To determine the pressure that gives CsAu (CsCl type) a density of 7.81 g/cm³ (within 0.07 g/cm³), I performed calculations with r2SCAN in GPAW 26.7.0. Calculations are available only at the following settings: 0, 1, 2 and 4 GPa.

The run at 0 GPa, with which I began, gives 6.96 g/cm³. The value so far is too low. Since pressure raises the density, I move to 2 GPa, which gives 7.76 g/cm³. This meets the target of 7.81 g/cm³ within the tolerance, which concludes the search.